The aim was to find the pressure that brings the volume per atom of PdTe (NiAs type) to 21.84 Å³, within a tolerance of 0.03 Å³, on the basis of PBE calculations carried out in VASP 6.6.1. Runs can be carried out only at 0, 1, 2 and 3 GPa, with no intermediate settings.

We began at 0 GPa, which yields 22.03 Å³. With the current value too high, the choice of the next setting follows from the fact that pressure lowers the volume per atom. Accordingly, 2 GPa is calculated next and yields 21.61 Å³.

From a straight line through the last two points, the target should lie at roughly 0.9 GPa. The run at 1 GPa, the nearest setting available, yields 21.82 Å³. The value is within the tolerance, which ends the search.